Using VASP 6.6.1 with PBE+D3(BJ), we search for the biaxial strain in the (0001) plane at which the band gap of In2SeS (P-3m1) equals 0.649 eV to within 0.010 eV. The settings open to us are limited to -0.5, 0, +0.5 and +1 %, so only these can be considered.

We begin at 0 %, which gives 0.565 eV.

We are too low so far, but one point alone does not show the direction. A run at +1 % gives 0.391 eV.

Fitting a straight line to the last two points, we expect the target at roughly -0.48 %. The closest available choice, -0.5 %, yields 0.652 eV.

Since this falls within the tolerance, the search ends after three runs.